### Selecting from crystals of space group Immm by static permittivity

We seek, among 13 crystals of space group Immm, one with a static permittivity of 5.7 (tolerance 1.0). Candidates are calculated one by one with r2SCAN in the unnamed plane-wave code. The following table lists the band gap for each candidate, taken from earlier calculations.

```
candidate  band gap (eV)
SrMg2O3              4.1
Ba3SrO8              2.9
Mg3ZnF8              6.4
LiC                  3.8
Ge3SnO8              2.1
SrZn2O3              1.9
MgZn3F8              4.9
Sc2InN3              1.5
Zr3SnO8              3.2
BaSr3O8              3.3
YSc2In2N5            1.5
Na2PtO2              2.0
Hf3SiO8              3.3
```

We are guided by earlier results for crystals of space group Immm: where the band gap is larger, the static permittivity is mostly lower.

The first candidate is Ge3SnO8. Its static permittivity comes out at 14.6. The result is too high, so a crystal with a larger band gap comes next: Ba3SrO8, with a band gap of 2.9 eV. It gives 15.8. Ba3SrO8 does not follow the rule of thumb: its result lies further from the target. Other factors besides the band gap matter, and we continue. Since the value exceeds the target, we choose a larger band gap: LiC (3.8 eV), which gives 6.1. That is close enough to the target, so this crystal is the answer.